# Targeting a prescribed mean nearest-neighbour distance of NaLiSb2Se4 (Pmm2) via the strain along [001] under uniaxial stress

At which strain along [001] under uniaxial stress does NaLiSb2Se4 (Pmm2) attain a mean nearest-neighbour distance of 2.7623 Å (tolerance 0.0006 Å)? This is addressed with r2SCAN calculations performed in the unnamed code. Calculations are available only at the following settings: -1, 0, +1 and +2 %.

The search starts at +1 %, giving 2.7606 Å. Since the value is too low and its dependence on the setting is unknown, a second point at +2 % is calculated: 2.7573 Å. The step went the wrong way. A run on the opposite side, at -1 %, gives 2.7674 Å. The results at -1 % and +1 % bracket the target. A run at 0 %, between them, yields 2.7638 Å. No setting meets the tolerance. The target of 2.7623 Å lies between the results for 0 % and +1 %, which are neighbouring settings, but neither result is close enough. The closest is 0 %, at 2.7638 Å. Linear interpolation between the two places the target at about +0.5 %.